**Ga4SeS3 (P3m1): reaching a set uniaxial stress by adjusting strain along [1-100] under uniaxial stress**

My target is a uniaxial stress of -2.44 GPa for Ga4SeS3 (P3m1), with a tolerance of 0.20 GPa. I vary the strain along [1-100] under uniaxial stress and calculate each setting with PBE+D3(BJ) in GPAW. My runs are restricted to -2.4, -1.2, +1.2 and +2.4 %.

My first calculation was at +1.2 %. The result is 1.13 GPa. The value so far was too high. Since more stretching needs more tensile stress, I moved to -1.2 %, on the side this points to, and obtained -1.18 GPa.

Fitting a line to the last two runs puts the target at about -2.5 %, so I went to -2.4 % as the nearest setting. It gives -2.38 GPa. That is close enough to the target of -2.44 GPa, and the search ends here.